Using VASP 6.6.1 and PBE, we sought the pressure at which the effective hole mass of Cs2BaPbCl6 (P4/mmm) comes to 0.28 mₑ, with a tolerance of 0.01 mₑ. No setting other than 0, 2, 4 and 6 GPa can be run.

The run at 0 GPa comes first and gives 0.40 mₑ. With the first run at an extreme setting and its value too high, the search can only continue to one side. 4 GPa gives 0.28 mₑ. The target, 0.28 mₑ, is met within tolerance, and the search ends.